# Locating the strain along [0001] under uniaxial stress at which BaTiNi2Sb2 (R3m) reaches a target density

Target: a density of 6.52 g/cm³ for BaTiNi2Sb2 (R3m), within 0.01 g/cm³. Variable: strain along [0001] under uniaxial stress. Method: MACE-MPA-0 in MACE. The available settings are limited to -2, -1, 0, +1 and +2 %.

Run 1 at 0 % yields 6.56 g/cm³.

The last result was too high. Given that stretching a crystal usually lowers its density, +1 % is chosen next. It yields 6.52 g/cm³.

The target was 6.52 g/cm³. This result is within tolerance, and the search stops here.